The aim was to find the pressure at which the band gap of AsS (C2/c) came to 1.69 eV, within 0.04 eV. The runs used G0W0@r2SCAN in VASP. All crystal structures had been relaxed beforehand using rev-vdW-DF2. Only a fixed set of settings was available for the simulations: 0, 1.5, 3 and 4.5 GPa.

The initial run was made at 1.5 GPa and gave 1.96 eV. That was too high, and a single run could not show which way to go, so a second run followed at 3 GPa. It gave 1.71 eV. With that, the target of 1.69 eV was met, and the search stopped.